### MgSiAs2 (I-42d): maximum zone-centre phonon frequency without LO shift against pressure

Calculations with PBEsol in the unnamed code are used to find a suitable pressure for MgSiAs2 (I-42d). The target is a maximum zone-centre phonon frequency without LO shift of 391.68 cm⁻¹. The tolerance is 0.70 cm⁻¹. Calculations are restricted to the settings 0, 0.5, 1 and 2 GPa.

The search starts at 0 GPa. The result is 388.56 cm⁻¹.

With 1 GPa, the second run gives 395.55 cm⁻¹. It is chosen because the first run, made at the end of the range, gave a value that is too low. Only one side of the range was left to search.

The linear estimate through the two latest points is 0.45 GPa. Rounded to an available setting, this is 0.5 GPa. The calculation there gives 392.09 cm⁻¹.

The result is close enough to the target. The search finishes after three runs.